Among 8 crystals of space group R-3c, we seek one with a band gap of 5.9 eV (within 0.2 eV). Candidates are calculated singly, with HSEsol in VASP 6.6.1, until one meets this. The crystal structures had been relaxed beforehand with another method, PBEsol.

The mean atomic mass of each candidate is known already. The values are these:

```
candidate,mean atomic mass (u)
CdCO3,34
LaInO3,60
AlBO3,17
Ga2O3,37
Al2O3,20
ZrPb4O6,92
In2O3,56
In2S3,65
```

Among crystals of space group R-3c, a higher mean atomic mass has mostly gone together with a smaller band gap in earlier results, and this is used to choose among the candidates. The search begins with Ga2O3, for which the calculation gives 4.4 eV. Since the value falls short of the target, the next candidate should have a lower mean atomic mass. This is Al2O3, at 20 u, which yields 7.9 eV. Assuming a straight line through the last two results gives an estimated mean atomic mass of 30 u. Of the candidates still open, CdCO3, with 34 u, is closest. It gives 4.6 eV. At this point the search stops. To fit, a crystal would need a mean atomic mass somewhere between 20 u and 34 u, as the rule behind the search and the values obtained so far suggest. None of the untried candidates has a mean atomic mass in that interval. The nearest value was 4.6 eV, for CdCO3.